The task is to pick from 11 films with (11-20) faces one whose ionisation energy is 4.74 eV, to within 0.10 eV. I run HSE06@PBE calculations in GPAW for one candidate after another. I did not relax the structures again, as this had been done beforehand with PBEsol. The table below shows the band gap for every candidate, taken from earlier calculations.

```
candidate         crystal structure   film  band gap (eV)
ZnCdTeSe(11-20)                P3m1  8.6 Å           2.50
GaSb(11-20)                wurtzite  8.6 Å           1.38
AgBiS2(11-20)                  R-3m  8.0 Å           1.46
Pb2TeS(11-20)                  P3m1  8.6 Å           1.02
Cs2PtC2(11-20)                P-3m1  8.4 Å           1.47
Mg3HgTe3S(11-20)               P3m1  6.7 Å           2.63
GaInN2(11-20)                  P3m1  8.4 Å           1.68
MgBeO2(11-20)                  P3m1  7.5 Å           5.02
MgZn3O4(11-20)                 P3m1  6.5 Å           3.56
NaYSO(11-20)                   P3m1  8.5 Å           3.93
MgZn3S4(11-20)                 P3m1  3.8 Å           4.36
```

Among films with (11-20) faces, a larger band gap has mostly gone with a higher ionisation energy in earlier results, and this guides my choice. I start with MgBeO2(11-20), whose ionisation energy comes out as 6.66 eV. Too high. I move to a smaller band gap and choose Mg3HgTe3S(11-20) (2.63 eV), which gives 5.90 eV. The value is too high, so the next candidate is AgBiS2(11-20), with a smaller band gap of 1.46 eV. It yields 5.16 eV. To bring the value down I need a smaller band gap, so I calculate Pb2TeS(11-20) (1.02 eV) and find 4.73 eV. This crystal meets the requirement, and the search ends.